**Search among crystals that contain thulium for a target maximum atomic spin moment**

This search looked for a maximum atomic spin moment of 1.859 μB, within 0.020 μB, among 11 crystals that contain thulium. The maximum atomic spin moment was computed candidate by candidate with PBE in VASP.

Values of mean nearest-neighbour distance for all candidates were available from earlier calculations and are tabulated below.

\begin{tabular}{lrr}
\hline
candidate & structure & mean nearest-neighbour distance (Å) \\
\hline
TmCd & CsCl type & 3.27 \\
TmFe2Si2 & I4/mmm & 2.43 \\
TmSc & WC type & 3.39 \\
TmNi2Si2 & I4/mmm & 2.45 \\
TmAg2B2C & I4/mmm & 1.97 \\
TmAu & CsCl type & 3.12 \\
LaTm & WC type & 3.68 \\
TmCo2Si2 & I4/mmm & 2.41 \\
TmVO4 & I4\_1/amd & 1.82 \\
TmSb & zinc blende & 3.04 \\
TmN & rock salt & 2.41 \\
\hline
\end{tabular}

Earlier data on crystals that contain thulium linked a larger mean nearest-neighbour distance with a smaller maximum atomic spin moment in most cases. This relation, limited to crystals that contain thulium, directed the search.

1. For LaTm, the first candidate, the result was 1.255 μB.
2. Too low. A smaller mean nearest-neighbour distance was sought, and TmVO4, at 1.82 Å, gave 1.854 μB.

This crystal met the target, so the search stopped here.